For AlBN2 (P-4m2), the aim was to find the biaxial strain in the (001) plane at which the band gap came to 4.42 eV, to within 0.02 eV. This was done by calculations with mBJ, using VASP. The calculations started from structures that had already been relaxed with PBEsol. Only the settings 0, +1.5, +3 and +4.5 % were open to calculation.

A first run was made at 0 %. It gave 4.52 eV. The first run used the extreme setting at one end of the available range, and its value was already too high. Only settings on one side of it could therefore bring the value down, and the next run used +1.5 %, which gave 4.41 eV. This lay within the tolerance of the target, and the search ended there after two runs. Between the runs, a value of exactly 4.42 eV was estimated to lie at about +1.36 %.